**Picking one of the crystals of space group P3m1 that contain sulfur by its minimum direct gap**

The question here is which of 11 crystals of space group P3m1 that contain sulfur has a minimum direct gap of 1.45 eV, within 0.06 eV. The minimum direct gap is calculated with HSE06@PBE in GPAW 26.7.0, one candidate at a time. The crystal structures were relaxed beforehand with a different method, PBE.

For every candidate the mean atomic mass is already available, as shown in the following table.

```
candidate   mean atomic mass (u)
MgZn7S8                    46.15
Cd8SeS7                    75.17
Zn4Te2SeS                  78.47
Mg4TeSeS2                  45.99
Be3HgSeS3                  50.35
ZnHgSeS                    94.25
Zn3CdSe2S2                 66.33
Ca2Zn2SeS3                 48.26
Ca2CdHgS4                  65.17
Cd3Se2S                    87.87
MgZn3Se2S2                 55.31
```

The choice was guided by earlier results for crystals of space group P3m1 that contain sulfur, where those with a higher mean atomic mass mostly had a smaller minimum direct gap.

1. The first candidate was Zn4Te2SeS, with a minimum direct gap of 1.12 eV.
2. Since the result is below the target, I moved to a lower mean atomic mass and took Zn3CdSe2S2 (66.33 u), which gave 1.59 eV.
3. The value is too high, so the next choice was Cd8SeS7, whose mean atomic mass is higher at 75.17 u. It came out at 1.48 eV.

That matches the target of 1.45 eV within the tolerance, so this is the crystal I was looking for. It took three runs to find it.